## Crystals of space group P-4m2 that contain selenium screened for a target Debye temperature

Which of the 11 crystals of space group P-4m2 that contain selenium reaches a Debye temperature of 220 K, within 7 K? The candidates are calculated in turn with Stillinger-Weber, using LAMMPS 22 Jul 2025.

The candidates and their known mean atomic mass are as follows.

```
candidate,mean atomic mass (u)
Hg4Te3Se,158.0
Zn2TeSe,84.3
Hg2SeS,128.1
Hg2TeSe,151.9
ZnHgSe2,106.0
Cd2TeSe,107.8
Cd2SeS,84.0
Cd6SeS5,76.1
Zn4TeSeS2,66.5
HgCdSe2,117.7
ZnCdSe2,83.9
```

Since earlier results for crystals of space group P-4m2 that contain selenium show that a higher mean atomic mass mostly comes with a lower Debye temperature, the candidates are chosen with this in mind.

The first candidate is Hg4Te3Se, and its Debye temperature comes out as 144 K. Too low. We move to a lower mean atomic mass and take HgCdSe2, whose mean atomic mass is 117.7 u. The result is 205 K. From the last two results, a linear estimate places the target near a mean atomic mass of 107.8 u. Cd2TeSe, with 107.8 u, is the nearest candidate left and gives 216 K. This agrees with the target of 220 K within the tolerance, which identifies the crystal sought after three runs.